Which of 13 crystals of space group Cm has a band gap of 1.375 eV, within 0.100 eV? We calculate the band gap for one candidate at a time, with WC in GPAW. The structures used here come from an earlier relaxation with PBE.

For each candidate we already know the mean atomic mass:

```
candidate     mean atomic mass (u)
Ag10P2S8ICl3                    68
Al4Ga4P7N                       39
SiGeN2O                         29
Al4In4P7N                       50
In4As2PN                        82
LuIn3O6                         62
SiGeSN2                         32
Si4Sn                           46
Sc2AlGaN4                       30
W2MoSi5Ge                       75
Al3GaB2P6                       30
Al2InSbAs2                      73
Sc2AlGaO6                       28
```

For crystals of space group Cm, earlier results link mean atomic mass and band gap. Where the mean atomic mass is higher, the band gap is mostly smaller. This helps us pick candidates.

We start with SiGeN2O. The result is 3.379 eV. Too high. We need a higher mean atomic mass, so we take LuIn3O6 (62 u). It gives 1.339 eV. This is the crystal we want. It took two runs to find it.